The search covered 15 bromine-doped crystals that contain selenium, and the aim was a substitution energy of 0.70 eV, within 0.06 eV. The substitution energy was obtained for each candidate in turn with PBE+D3(BJ) in the unnamed plane-wave code.

The distance to the site's neighbours of each candidate was known from earlier calculations and is listed in the following table.

```
candidate    crystal structure                                                              defect  mean distance to neighbours (Å)
PtSeS                     C2/m                                          Br-doped, cell of 36 atoms                            2.629
MoSeS                      R3m  Br-doped, −3% biaxial strain in the (0001) plane, cell of 36 atoms                            2.567
Ga2TeSe                   P3m1                                          Br-doped, cell of 48 atoms                            2.724
Sn4Te3Se2S3                 Pm                                          Br-doped, cell of 24 atoms                            2.943
Hf2Se3S                   P3m1                                          Br-doped, cell of 24 atoms                            2.787
Ga4TeSe2S                 P3m1                                          Br-doped, cell of 32 atoms                            2.687
GaSe                       R3m  Br-doped, +2% biaxial strain in the (0001) plane, cell of 28 atoms                            2.695
TaMo3Se2S6                  Pm                                          Br-doped, cell of 24 atoms                            2.605
Ga2In2TeSe3                 Cm   Br-doped, +1% biaxial strain in the (100) plane, cell of 32 atoms                            2.787
SnSeS                     P3m1                                          Br-doped, cell of 27 atoms                            2.897
GaIn3TeSe3                P3m1                                          Br-doped, cell of 32 atoms                            2.822
Hf2Te2SeS                   Cm                                          Br-doped, cell of 24 atoms                            2.776
NbWTe2Se2                P-6m2                                          Br-doped, cell of 24 atoms                            2.628
Hf3TeSe4S                 P3m1                                          Br-doped, cell of 36 atoms                            2.765
Mo2Te3Se                  P3m1                                          Br-doped, cell of 24 atoms                            2.628
```

Previous results had indicated that, among bromine-doped crystals that contain selenium, a larger distance to the site's neighbours usually meant a lower substitution energy, and candidates were chosen with this in view. The first candidate was Br-doped Mo2Te3Se, whose substitution energy came out at 0.82 eV. Too high a value led to Br-doped PtSeS, whose distance to the site's neighbours of 2.629 Å was larger. The calculation gave 0.78 eV. Since the result was too high, the search moved to Br-doped Ga4TeSe2S, a crystal with a larger distance to the site's neighbours of 2.687 Å. Its value was 0.89 eV. The calculation for Br-doped Ga4TeSe2S went against the rule of thumb and led away from the target. Evidently more than the distance to the site's neighbours mattered. The search went on. Since the result was too high, the search moved to Br-doped Ga2TeSe, a crystal with a larger distance to the site's neighbours of 2.724 Å. Its value was 0.74 eV. This result met the target of 0.70 eV within the tolerance, so the crystal sought had been identified after four runs.